ScAl2Ga2N5 (R3m): setting the minimum direct gap by adjusting the pressure

To find the pressure at which ScAl2Ga2N5 (R3m) has a minimum direct gap of 2.878 eV (within 0.020 eV), I did a series of LDA runs with SIESTA. The structures had already been relaxed with PBEsol before any of these calculations. We can run at 0, 2.5, 5 and 10 GPa, but not at anything in between or beyond those.

The first run, at 0 GPa, gave 2.737 eV. The first run used a setting at one end of the range, and its result was too low. That leaves only the settings on one side, so I tried 2.5 GPa next, which gave 2.832 eV.

The change was in the right direction, only too small. The next run, further on at 5 GPa, gave 2.921 eV. None of the available settings gets within the tolerance. The target of 2.878 eV sits between the results for 2.5 GPa and 5 GPa, adjacent settings, and the better of them is 5 GPa with 2.921 eV. A linear interpolation suggests the target would be reached at about 3.8 GPa.